For ZrNiSi2 (Pmn2_1), the biaxial strain in the (001) plane is varied until the in-plane stress comes to 2.21 GPa within 0.40 GPa. Runs use Quantum ESPRESSO with PBE. Runs are possible only at -1.6, -0.8, +0.8 and +1.6 %.

Run 1 at +1.6 %: 4.45 GPa.

With the value too high, the search moves toward −0.8 % because more stretching needs more tensile stress. That run gives −2.21 GPa.

A straight line through the last two runs reaches the target at about +0.79 %. The nearest available setting, +0.8 %, gives 2.18 GPa.

This meets the target 2.21 GPa within the tolerance. The search ends here, after three runs.